The question here is at which biaxial strain in the (100) plane the volume per atom of HfTi2VO8 (C222) reaches 11.704 Å³, within 0.010 Å³. We answer it with PBEsol calculations in VASP. You can choose from -0.8, 0, +0.8 and +1.6 %. Other settings cannot be run.

At +1.6 %, the first calculation comes out at 11.934 Å³. So far the value is too high, and stretching a crystal usually gives it more volume. That points to 0 % as the next setting, and it gives 11.778 Å³. The last two results, joined by a straight line, point to about −0.76 %. Running at the nearest available setting, −0.8 %, gives 11.697 Å³. That is close enough to 11.704 Å³, and the search ends after three runs.